The aim was an in-plane stress of 3.0 GPa for Al4C3 (R-3m), to within 0.7 GPa, by adjusting the biaxial strain in the (0001) plane. The calculations used PET-OMat-S in UPET. Calculations can only be run at the following settings: -1.6, -0.8, +0.8 and +1.6 %.

At -0.8 %, the calculation gives -3.5 GPa.

Because more stretching needs more tensile stress, and the current value is too low, the appropriate next step is +0.8 %. The run there gives 3.2 GPa.

That is close enough to the target of 3.0 GPa, and the search concludes after two runs.

For reference, interpolation between the calculated points puts the exact value of 3.0 GPa at roughly +0.752 %.